### Finding a target mean nearest-neighbour distance among crystals that contain germanium

The task: among 11 crystals that contain germanium, find one with a mean nearest-neighbour distance of 2.79 Å, within 0.04 Å. Each candidate is calculated in turn with rev-vdW-DF2 in VASP.

The table lists the known mean atomic mass of each candidate:

| candidate | structure | mean atomic mass (u) |
|---|---|---|
| SiGe4C3 | P3m1 | 44.3 |
| GeF2 | P2_12_12_1 | 36.9 |
| GePTe3 | R-3 | 97.3 |
| CdCu2Ge3O6 | P4mm | 46.1 |
| GeS | rock salt | 52.3 |
| HfZnGe2O5 | P3m1 | 52.1 |
| Ge2SnTeSe2 | P3m1 | 91.6 |
| Si6GeSnO16 | C2/m | 25.7 |
| GePb2C | P3m1 | 124.8 |
| Ge2Te5SeC | P3m1 | 97.1 |
| GeI2 | CdI2 type | 108.8 |

The choice is guided by earlier results. In crystals that contain germanium, a higher mean atomic mass mostly comes with a larger mean nearest-neighbour distance.

For GeI2, the first candidate, the calculation gives 3.02 Å. Too high. We move to a lower mean atomic mass and pick Ge2SnTeSe2 (91.6 u). The result is 2.81 Å. The result matches 2.79 Å within the tolerance. The search among the crystals stops here.